For Al6WO12 (R-3), the share of Al replaced by In giving a volume per atom of 10.237 Å³ (within 0.200 Å³) is determined by PBEsol calculations in VASP. Runs can be made at 0, 33.3, 50, 83.3 and 100 % and at no other settings.

Starting at 0 %, the result is 9.102 Å³. With the value of the first run too low at the extreme setting, the search can proceed in one direction only. It continues with 33.3 %, giving 10.273 Å³. At 33.3 %, with 10.273 Å³, the target is met. In total, two runs were needed.